The question here is simple: which biaxial strain in the (0001) plane gives ZnGeN2 (R-3m) a transverse speed of sound of 3.4 km/s, to within 0.1 km/s? We answer it step by step with PBEsol calculations in Quantum ESPRESSO 7.5. Only the following settings are available for the runs: -2.4, -1.2, 0, +1.2 and +2.4 %.

A first run at 0 % returns 3.7 km/s.

We are above the target, and we cannot tell from one result which way to go. A run at +1.2 % gives 3.6 km/s.

Using a linear estimate based on the last two runs, the target should lie at about +3.6 %. We try +2.4 %, the nearest available setting, which gives 3.4 km/s.

This is near enough to 3.4 km/s, so we stop after three runs.